### What share of Hg replaced by Cd gives ZnHgS2 (Cm) the formation energy we want?

We want the share of Hg replaced by Cd at which ZnHgS2 (Cm) has a formation energy of -0.58 eV/atom, to within 0.01 eV/atom, and we find it with PBE calculations in SIESTA 5.4.2. Only 0, 33.3, 66.7 and 100 % are available as settings for the runs.

At 33.3 %, the first calculation comes out at -0.63 eV/atom. That lies below the target. To see which way to go, a second run is made at 100 %, and it gives -0.75 eV/atom. The last two runs, joined by a straight line, reach the target at roughly 6 %. So the next run is at 0 %, the nearest setting available, giving -0.57 eV/atom. With this result inside the tolerance, the search is complete after three runs.